**Density of states near the Fermi level as a selection criterion for crystals that contain vanadium**

A density of states near the Fermi level of 0.225 states/eV per atom, within 0.010 states/eV per atom, is the target of this search among 10 crystals that contain vanadium. For each candidate, the density of states near the Fermi level is obtained from a separate r2SCAN+rVV10 calculation in VASP 6.6.1. Relaxed structures from LDA served as input for the calculations reported here.

The following table gives the known mean atomic mass of every candidate.

```
candidate    structure  mean atomic mass (u)
Hf3V2CN4          R-3m                    71
Ta2VCN2           Amm2                    75
SrCaVO4           I4mm                    35
VWO4              Cmmm                    50
VN         zinc blende                    32
BaCaVO4           I4mm                    42
Ta2V2SiC3          R3m                    66
CaVPbO4           I4mm                    52
VTl2CS           P-6m2                   101
Ti3V2CN4          R-3m                    31
```

The choice of candidates is guided by earlier results for crystals that contain vanadium, in which a higher mean atomic mass mostly goes with a lower density of states near the Fermi level.

For SrCaVO4, the first candidate, the calculated density of states near the Fermi level is 0.268 states/eV per atom. A higher mean atomic mass is sought in the next candidate because the last result lies above the target. This leads to BaCaVO4, with 42 u, which gives 0.331 states/eV per atom. The result for BaCaVO4 moved away from the target, contrary to the rule of thumb, which shows that the mean atomic mass is not the only factor. The search is continued. A higher mean atomic mass is sought in the next candidate because the last result lies above the target. This leads to CaVPbO4, with 52 u, which gives 0.228 states/eV per atom. The target is thereby met within the tolerance, and this crystal is taken as the one looked for.